The volume per atom of TaAl2W3Mo2 (C2) is calculated at several values of biaxial strain in the (001) plane with r2SCAN in VASP 6.6.1, until it reaches 15.62 Å³ to within 0.02 Å³. Runs can be carried out at -1.5, -1, -0.5 and 0 %, and nowhere in between.

The initial calculation, at -0.5 %, returns 15.50 Å³.

At this stage the result is too low. It is known that stretching a crystal usually gives it more volume, so the search moved to 0 %, which gave 15.61 Å³.

As this is within the tolerance around the target, the search ends.